For SrMg2Sb2 (P-3m1), we search for the biaxial strain in the (0001) plane that gives a volume per atom of 30.117 Å³ within 0.070 Å³, using PET-OMat-S+D3(BJ) in UPET. Runs exist only at the following settings: -2, -1, 0, +1 and +2 %.

Starting at 0 %, the calculation gives 29.384 Å³.

The current value is too low, and stretching a crystal usually gives it more volume. The search therefore continues with +2 %, where it finds 30.161 Å³. This lies within the tolerance, so the search stops.